I look for a band gap of 1.424 eV, within 0.060 eV, among 13 crystals that contain indium. Each candidate is calculated separately with PBE+D3(BJ) in Quantum ESPRESSO 7.5. The structures were relaxed beforehand with PBE.

Each candidate with its known mean atomic mass:

```
candidate	structure	mean atomic mass (u)
AlGaIn2O6	Pm	42.23
AlGaIn2Se6	P-6m2	80.02
Al2GaInSe6	R3	71.23
AlIn3O6	R3	46.74
InN	zinc blende	64.41
Al2GaInO6	R3	33.45
AlGaIn3Sb5	Cm	105.00
NaInGeS4	P6_3	48.38
GaInP2	R3m	61.62
In4As3P	P-43m	89.38
AlInAs2	P-4m2	72.91
Ga3InN4	P-43m	47.50
InP	zinc blende	72.90
```

I rely on a trend seen in earlier results for crystals that contain indium: a higher mean atomic mass usually means a smaller band gap.

I start with AlGaIn2Se6. Its band gap comes out at 0.000 eV. Below target. The next choice is Ga3InN4, with a lower mean atomic mass of 47.50 u, giving 0.840 eV. That is below the target. Next is Al2GaInO6, with a lower mean atomic mass of 33.45 u. Result: 2.973 eV. The last two results, joined by a straight line, point to a mean atomic mass of about 43.65 u. I pick AlGaIn2O6, at 42.23 u, and get 1.610 eV. Linear estimate: the target lies near a mean atomic mass of 43.43 u. The closest remaining candidate is AlIn3O6 (46.74 u), which gives 1.576 eV. The search did not find the crystal. I expect its mean atomic mass to be between 46.74 u and 47.50 u, given the results so far and the rule that guided the search. No untried candidate lies in that window. The nearest was AlIn3O6, at 1.576 eV.